## Choosing among crystals that contain hafnium to match a set band gap

Using PBEsol in CP2K, we look through 11 crystals that contain hafnium one by one for a band gap of 2.054 eV, within 0.200 eV.

The formation energy of each candidate is already known from earlier calculations and is listed below.

| candidate | structure | formation energy (eV/atom) |
|---|---|---|
| Ba2HfSe2S2 | I4/mmm | -1.97 |
| HfCdN2 | P3m1 | -1.00 |
| HfTi3S8 | C2/m | -1.36 |
| HfTiSiGe | Pmmm | -0.50 |
| Hf3PbSe8 | Cmmm | -0.86 |
| Hf3GeO8 | Immm | -3.12 |
| HfTiN2 | C2/m | -2.02 |
| NaLaHf2O6 | I-42m | -3.38 |
| BaHfAl2O6 | P4/mmm | -2.96 |
| La4Hf3O12 | R-3 | -3.61 |
| HfNbRu2Mo4 | P4/mmm | 0.07 |

For crystals that contain hafnium, previous results suggest that the band gap is usually smaller when the formation energy is higher. This steers the search. The first candidate is NaLaHf2O6, and its band gap comes out as 4.045 eV. Too high, then, so we look for a higher formation energy and pick HfTiN2 (-2.02 eV/atom). The result is 0.000 eV. The last two results, taken on a straight line, reach the target at a formation energy of approximately -2.71 eV/atom. The candidate closest to this value is BaHfAl2O6 (-2.96 eV/atom), for which the result is 2.039 eV. That matches the target of 2.054 eV, and the search stops after three runs.